Which biaxial strain in the (100) plane gives ZrPbSeO2 (P4mm) an in-plane stress of -3.3 GPa, within 0.3 GPa? Runs with PET-OMAD-S in UPET settle it. No setting other than -2, -1, +1 and +2 % can be run.

The first run, at +1 %, gives 1.4 GPa.

So far the result is too high, and more stretching needs more tensile stress. The search therefore moves to -1 % and obtains -1.6 GPa.

The linear estimate from the last two runs is about -2.1 %, so the next run is at -2 %, the closest available setting: -3.2 GPa.

That meets the target -3.3 GPa within the tolerance. Search complete after three runs.